## Matching a required effective hole mass within a set of crystals of two elements

This search looked for a crystal among 13 crystals of two elements whose effective hole mass was 1.712 mₑ to within 0.080 mₑ. Each candidate was calculated separately with PBEsol in the unnamed plane-wave code.

Values of band gap for each candidate, taken from earlier calculations, were as follows.

```
candidate    structure  band gap (eV)
ZnSe               R3m          1.256
CO2             P2_1/c          6.280
SiS2            C222_1          2.495
AlN           wurtzite          4.095
AlSb       zinc blende          1.139
YS2               C2/m          1.694
TiO2            rutile          1.869
GeO2            rutile          1.566
Si13C               R3          0.591
Ta2O5             Cmmm          2.165
GeS2            P6_222          0.950
SiGe5             Imm2          0.302
WO3             P6/mmm          0.613
```

Among crystals of two elements, a larger band gap had mostly gone with a larger effective hole mass in earlier results, and the choice was guided by this.

AlSb was calculated first and gave 0.176 mₑ.

To bring the value up toward the target, AlN was taken next for its larger band gap of 4.095 eV. The result was 0.636 mₑ.

The value was too low. The search moved to a larger band gap with CO2 (6.280 eV), which gave 1.735 mₑ.

Its result lay close enough to the target of 1.712 mₑ, so this was the crystal that was looked for.